Aim: among 11 crystals of four elements, find one with an effective electron mass of 0.16 mₑ, within 0.04 mₑ. Candidates are calculated one by one with AM05 in SIESTA.

Values of minimum direct gap for the candidates come from earlier calculations and are given below.

\begin{tabular}{lrr}
\hline
candidate & structure & minimum direct gap (eV) \\
\hline
La2ScAlO6 & P-6m2 & 3.41 \\
KAlSiO4 & P31c & 4.64 \\
CdSnPb2Se4 & R3m & 0.32 \\
MgSnBi2O6 & R3 & 3.13 \\
Mg3ZnSn2O8 & R-3m & 1.19 \\
MgCd3Te2Se2 & P3m1 & 0.61 \\
Li2ScRhO4 & P-3m1 & 1.31 \\
HfSnPb2O6 & I4mm & 2.65 \\
AlGa3SbAs3 & Cm & 0.35 \\
SiGe2PbO8 & P3m1 & 0.62 \\
Cu4SiGeS6 & P1 & 0.48 \\
\hline
\end{tabular}

Earlier results for crystals of four elements show that those with a larger minimum direct gap mostly have a larger effective electron mass. This guides the choice here, though the rule is drawn from crystals of four elements only.

First candidate: Mg3ZnSn2O8. It gives 0.23 mₑ.

Since the value is too high, SiGe2PbO8 is chosen for its smaller minimum direct gap of 0.62 eV. Its result is 0.38 mₑ.

For SiGe2PbO8, the result moved away from the target rather than towards it. Minimum direct gap is therefore not the whole story. The search continues. Since the value is too high, CdSnPb2Se4 is chosen for its smaller minimum direct gap of 0.32 eV. Its result is 0.12 mₑ.

This is the crystal in question, and the search ends.